A series of PBE+D3(BJ) calculations in VASP 6.6.1 was undertaken to establish the pressure at which the density of InB3SbN3 (Pmm2) lies within 0.060 g/cm³ of 3.697 g/cm³. Only the settings 0, 2, 4, 6 and 8 GPa are open to calculation in the present work.

The initial run was made at 0 GPa and produced 3.313 g/cm³. The value obtained so far is too low. Since pressure raises the density, the next run was made at 4 GPa, which gives 3.967 g/cm³. On a straight-line estimate through the last two results, the target lies at about 2.3 GPa. The next run was therefore made at 2 GPa, the nearest possible setting, and gave 3.693 g/cm³. This lies within the tolerance of the target, and the search is concluded after three runs.